Volume per atom of CoSi2 (fluorite) as a function of strain along [111] under uniaxial stress

At what strain along [111] under uniaxial stress does the volume per atom of CoSi2 (fluorite) reach 12.872 Å³, within 0.009 Å³? Calculations with rVV10 in VASP are used to answer this. Calculations are available only at -3, -2, -1 and 0 %.

The search begins at 0 %, with a result of 13.043 Å³. So far the value is too high. The next setting, -1 %, is chosen on the side indicated by the fact that stretching a crystal usually gives it more volume, and it gives 12.981 Å³. A straight line through the two latest runs meets the target at roughly -2.8 %. The next run is therefore at -3 %, the nearest available setting, giving 12.870 Å³. This run is within the tolerance, and the search concludes after three runs.